At which pressure does the lattice parameter a of LaYGa2O6 (P4/mmm) reach 5.382 Å, within 0.005 Å? Calculations with PBE in VASP answer this. Runs are possible only at 0, 3, 6 and 12 GPa.

The search begins at 0 GPa, which gives 5.486 Å.

So far the value is too high. It is known that pressure usually shortens the lattice parameters. This points to 6 GPa as the next setting. The result is 5.429 Å.

By a straight line through the last two results, the target lies at about 10.9 GPa. The nearest setting available is 12 GPa. There the result is 5.380 Å.

The result is close enough to the target. No further runs are needed.